Setting the mean nearest-neighbour distance of AlBAs2 (P-4m2) by adjusting the pressure

The aim is to find the pressure giving AlBAs2 (P-4m2) a mean nearest-neighbour distance of 2.2036 Å, accurate to 0.0020 Å. Each run is a PBE calculation in ABINIT 10.8.3. Any answer must be taken from the settings that can actually be run, which are 0, 2, 4 and 6 GPa.

At 0 GPa, the first value obtained is 2.2355 Å.

As pressure usually brings the atoms closer together, and the result so far is too high, 4 GPa is tried next. It yields 2.2037 Å. The target is reached at 4 GPa, with a value of 2.2037 Å. The search took two runs.